At which strain along [010] under uniaxial stress does the volume per atom of Y2SiGeO7 (Cm) come to 13.926 Å³, within 0.008 Å³? Calculations with MACE-MPA-0, carried out in MACE 0.3.16, are used to answer this. A run may be performed at each of the settings -3, -2, -1 and 0 %, but at no other setting.

Starting at 0 %, the calculation gives 13.976 Å³.

The current value is too high. It is known that stretching a crystal usually gives it more volume, so the search continues with -2 %, which yields 13.876 Å³.

Taking the last two runs and assuming a straight line, the target is expected near -1.0 %. The nearest possible setting is -1 %, and it gives 13.928 Å³.

This result is acceptable within the tolerance, which ends the search.